Goal: find which of 10 crystals that contain lead has a band gap of 0.985 eV, within 0.100 eV. We calculate the band gap one candidate at a time with LDA in GPAW. Before these calculations, another method, PBEsol, relaxes the crystal structures. We already have the mean atomic mass of each candidate, listed here:

```json
[
  {"candidate": "BaHf2PbO6", "structure": "Pmm2", "mean atomic mass (u)": 80},
  {"candidate": "ZnPbTe2", "structure": "I4/mcm", "mean atomic mass (u)": 132},
  {"candidate": "Tl4MoPbCl12", "structure": "R-3m", "mean atomic mass (u)": 86},
  {"candidate": "Pb4SeS3", "structure": "Pm-3m", "mean atomic mass (u)": 125},
  {"candidate": "LaYPt4Pb4", "structure": "P4mm", "mean atomic mass (u)": 184},
  {"candidate": "ZnPbS2", "structure": "Cm", "mean atomic mass (u)": 84},
  {"candidate": "CaZr2PbO6", "structure": "Amm2", "mean atomic mass (u)": 53},
  {"candidate": "Ge5SnPb6", "structure": "P3m1", "mean atomic mass (u)": 144},
  {"candidate": "PbSb2O6", "structure": "P-31m", "mean atomic mass (u)": 61},
  {"candidate": "CsPbBr3", "structure": "Pnma", "mean atomic mass (u)": 116}
]
```

For crystals that contain lead, earlier results link a higher mean atomic mass to a smaller band gap in most cases. That guides which candidate comes next.

We start with Tl4MoPbCl12 and get 0.000 eV.

Since the value is too low, we try PbSb2O6, which has a lower mean atomic mass (61 u). Result: 1.864 eV.

The linear estimate from the last two results points to a mean atomic mass near 73 u. The closest remaining candidate is BaHf2PbO6, at 80 u. Result: 3.471 eV.

The result for BaHf2PbO6 moves away from the target, against the rule of thumb. So the mean atomic mass is not all that counts, and we continue. We need a lower value and turn to ZnPbS2, with a higher mean atomic mass of 84 u. It returns 0.916 eV.

That settles it. This crystal is the one sought, found after four runs.